### Which of the single layers has the wanted electron affinity?

Among 8 single layers, I look for one with an electron affinity of 3.65 eV, allowing 0.05 eV either way. Each candidate is calculated separately with HSE06 in Quantum ESPRESSO. The crystal structures used here had already been relaxed with r2SCAN+D3(BJ). For each candidate, the band gap is known from earlier calculations and is given here.

| candidate | band gap (eV) |
|---|---|
| SiP | 2.6 |
| ZrS2 | 2.0 |
| MoS2 | 2.2 |
| CdCl2 | 5.2 |
| ZrNCl | 2.9 |
| TiS3 | 1.1 |
| ScAlCl6 | 5.4 |
| BeCl2 | 7.3 |

For single layers, earlier results suggest that the electron affinity is mostly smaller where the band gap is larger. I let this guide the search.

My first calculation is for MoS2, and it gives 4.17 eV. The result lies above the target. Next I take ZrNCl, with a larger band gap of 2.9 eV, and obtain 4.47 eV. Contrary to the rule of thumb, ZrNCl takes the value further from the target. Evidently the band gap does not decide everything, and I continue. To bring the value down, I go to a crystal with a larger band gap: CdCl2 (5.2 eV). It gives 3.69 eV. This is the crystal I was looking for, so the search ends here.